### Finding the thickness of a film with (001) faces that gives CoSi (P2_13) the right work function

The question is which thickness of a film with (001) faces gives CoSi (P2_13) a work function of 4.540 eV, within a tolerance of 0.004 eV. Each step is a calculation with PW91, carried out in GPAW. The geometry of each crystal came from an earlier relaxation with PBEsol, a method other than the one used for the values here. Because runs can only be performed at 4.4, 6.6, 8.8 and 11 Å, the question comes down to choosing among these settings.

At 4.4 Å, the opening run comes out at 4.647 eV. The search began at the edge of the range, where the result turned out too high. That narrowed the options to settings on one side only, and the following run, with 6.6 Å, gives 4.590 eV. That moved in the right direction without quite getting there, and a run further on at 8.8 Å gives 4.551 eV. Since the last step was on course but too small, the next run is placed further along, at 11 Å, and yields 4.542 eV. That is within the tolerance, so the search ends there, after four runs.

Taken together, the calculations described so far appear in the following table in the order in which they were run.

| thickness (Å) | work function (eV) |
|---|---|
| 4.4 | 4.647 |
| 6.6 | 4.590 |
| 8.8 | 4.551 |
| 11 | 4.542 |